A search was made for the thickness of a film with (001) faces at which the surface energy of NiSi (P2_13) equals 0.93 J/m² to within 0.01 J/m², using PET-OMat-S as implemented in UPET 0.3.1. Calculations are available only at 4.5, 6.8, 9 and 11.3 Å, so the search is confined to these settings.

The first calculation, at 9 Å, gives 0.84 J/m². This is too low, and a single run does not show in which direction to move, so a second calculation is made at 11.3 Å. It gives 0.83 J/m².

The last step went in the wrong direction, so the next calculation is made on the other side, at 6.8 Å. It gives 0.89 J/m². Since the change was in the right direction but too small, a run at 4.5 Å follows, which gives 0.93 J/m². That result falls within the tolerance, which brought the search to an end.